The goal is a band gap of 5.880 eV, within 0.200 eV, and the candidates are 10 crystals of space group C2. Calculations with r2SCAN in VASP are done for one candidate at a time. Before these calculations, the structures were relaxed with LDA.

Each candidate's mean atomic mass is already available and is shown in the table below.

```
candidate    mean atomic mass (u)
Si2CO6                         18
V2CdHgO7                       48
AlGaP2O8                       24
LaYTaNbO8                      52
Tl2Cu2Se3S                    101
ScInSi2O7                      30
ScSbTe3                       110
Ta2Nb2Bi3As                   156
LaYNb2O8                       45
SiGeO4                         27
```

Among crystals of space group C2, a higher mean atomic mass has mostly gone together with a smaller band gap in earlier results, and the search uses this to choose the next candidate.

We start with SiGeO4, which gives 4.991 eV. That is too low. A candidate with a lower mean atomic mass is needed, so Si2CO6 (18 u) comes next and gives 7.192 eV. A linear estimate puts the target at a mean atomic mass of about 23 u. Of the remaining crystals, AlGaP2O8 comes closest with 24 u, and its calculation gives 5.841 eV. That value is close enough to 5.880 eV, so this crystal is the one sought, found after three runs.